**Matching a desired minimum direct gap across crystals of four elements**

The question here is which of 11 crystals of four elements has a minimum direct gap of 1.84 eV, within 0.20 eV, with the minimum direct gap calculated for one candidate at a time at the HSE06 level in VASP. The geometries entering these calculations stem from an earlier relaxation with PBEsol. Each candidate's mean atomic mass, known from the outset, is collected in the table that follows.

```json
[
  {"candidate": "ZrHf2SnO8", "structure": "I-42m", "mean atomic mass (u)": 57.9},
  {"candidate": "BaSrTi2O6", "structure": "P4mm", "mean atomic mass (u)": 41.7},
  {"candidate": "ScAlBi2O6", "structure": "R-3", "mean atomic mass (u)": 58.6},
  {"candidate": "LaMgScO4", "structure": "I4mm", "mean atomic mass (u)": 38.9},
  {"candidate": "Be2Cd3TeS4", "structure": "I-4m2", "mean atomic mass (u)": 61.1},
  {"candidate": "Mg4ZrSnO8", "structure": "P2/m", "mean atomic mass (u)": 31.1},
  {"candidate": "Zn4Te2SeS", "structure": "P-42m", "mean atomic mass (u)": 78.5},
  {"candidate": "LaYAl2O6", "structure": "P-3m1", "mean atomic mass (u)": 37.8},
  {"candidate": "Sn2Pb4Bi2O13", "structure": "Imm2", "mean atomic mass (u)": 80.6},
  {"candidate": "GaIn2AsP2", "structure": "Imm2", "mean atomic mass (u)": 72.7},
  {"candidate": "Bi4BrNO4", "structure": "C2/m", "mean atomic mass (u)": 99.4}
]
```

Earlier results for crystals of four elements point to a common trend: where the mean atomic mass is higher, the minimum direct gap is mostly smaller. This relation guided the choice of candidates.

The search starts with Mg4ZrSnO8, for which the calculation gives 5.24 eV.

Too high a result leads next to GaIn2AsP2, whose mean atomic mass of 72.7 u is higher, and the calculation gives 1.27 eV.

Drawing a straight line through the two most recent results places the target at a mean atomic mass of roughly 66.7 u, which leads to Be2Cd3TeS4 (61.1 u) and a result of 1.79 eV.

As this result meets the target within the tolerance, this crystal is the one being looked for, and the search was complete after three runs.